Screening films that contain titanium by density of states near the Fermi level

Among 14 films that contain titanium, I search for a density of states near the Fermi level of 0.70 states/eV per atom within 0.03 states/eV per atom, using r2SCAN in the unnamed plane-wave code for one candidate after another. The mean nearest-neighbour distance of each candidate is known from earlier calculations and is listed below.

```
candidate           crystal structure                     film  mean nearest-neighbour distance (Å)
TiMo2Si6(001)                    C222                   19.5 Å                               2.5034
TiV2C2(11-20)                    R-3m                    7.3 Å                               1.9649
TiAlRu2(110)                   P4/mmm                   10.7 Å                               2.5829
TiAl2(100)                       Cmmm                    3.9 Å                               2.7643
TiN(001)                    rock salt                   14.7 Å                               2.0779
Ti2MoSi6(001)                    C222                   12.9 Å                               2.5434
Ti3Ta2Mo5(010)                      –  12 Å, Ta at the surface                               2.6804
Ti2Ta3C5(110)                       –   8 Å, Ti at the surface                               2.0115
TiC(001)                    rock salt                    4.3 Å                               2.0798
TiWO4(100)                       Cmmm                   13.3 Å                               1.9096
TiMo(010)                        Cmmm                   21.0 Å                               2.6619
HfTiSi4(110)                     F222                    8.5 Å                               2.5138
Ti6CN5(001)                      Cmmm                   19.2 Å                               2.0887
Ti10Ta5Bi3As2(110)                  –  12 Å, As at the surface                               2.7902
```

My choice was guided by earlier results for films that contain titanium. In these, a larger mean nearest-neighbour distance mostly comes with a higher density of states near the Fermi level.

Starting with TiMo2Si6(001), I obtain a density of states near the Fermi level of 0.38 states/eV per atom. Too low, so next comes Ti10Ta5Bi3As2(110) with a larger mean nearest-neighbour distance of 2.7902 Å, giving 0.78 states/eV per atom. From a straight line through the last two points, the target should lie at a mean nearest-neighbour distance of about 2.7328 Å. Among the remaining crystals, TiAl2(100) at 2.7643 Å is closest. It gives 0.68 states/eV per atom. This crystal meets the target of 0.70 states/eV per atom, which ends the search.